## Tuning of AlGa2SbAs2 (Pmn2_1) toward a target minimum direct gap by means of the strain along [100] under uniaxial stress

The aim is to identify the strain along [100] under uniaxial stress for which the minimum direct gap of AlGa2SbAs2 (Pmn2_1) equals 0.643 eV to within 0.004 eV. This is addressed by calculations with SIESTA at the PBE level. All calculations were performed on structures previously relaxed with PBEsol. Runs can be carried out at -2.25, -1.5, -0.75 and 0 % and at no other settings.

The search is started at 0 %, which yields 0.686 eV. With the first run placed at the extreme setting and its value too high, all remaining candidates lay on one side. Of these, -1.5 % was calculated next and yielded 0.640 eV. The target value, 0.643 eV, is thus reached within the tolerance, and the search was stopped. The setting that would give exactly 0.643 eV is estimated by interpolation to be about -1.402 %.